The aim was to find which of 10 crystals of space group P3m1 that contain antimony has a longitudinal speed of sound of 4.65 km/s, within 0.07 km/s. Candidates were calculated one after another using MACE-MPA-0 in MACE. The table below gives the known mean atomic mass for each candidate.

```json
[
  {"candidate": "AlGa2SbN2", "mean atomic mass (u)": 52.7},
  {"candidate": "Al4B4Sb5As3", "mean atomic mass (u)": 61.5},
  {"candidate": "InCoNi2Sb", "mean atomic mass (u)": 82.6},
  {"candidate": "Al2InSb3", "mean atomic mass (u)": 89.0},
  {"candidate": "B3SbAsP", "mean atomic mass (u)": 43.3},
  {"candidate": "GaBSbP", "mean atomic mass (u)": 58.3},
  {"candidate": "AlGaInSb3", "mean atomic mass (u)": 96.1},
  {"candidate": "In3SbAsP", "mean atomic mass (u)": 95.4},
  {"candidate": "Al3SbAsP", "mean atomic mass (u)": 51.4},
  {"candidate": "Ga3SbAsP", "mean atomic mass (u)": 72.8}
]
```

The search is guided by a trend seen in earlier results for crystals of space group P3m1 that contain antimony. In these, a higher mean atomic mass is mostly accompanied by a lower longitudinal speed of sound.

The first calculation, for B3SbAsP, gave 6.84 km/s. The last result exceeded the target. We therefore moved to a higher mean atomic mass and calculated Al2InSb3 (89.0 u), obtaining 4.02 km/s. A linear estimate based on the last two results points to a mean atomic mass of about 78.8 u. The next candidate was therefore InCoNi2Sb, at 82.6 u, which gave 4.62 km/s. It is therefore the crystal that was looked for. The search required three runs.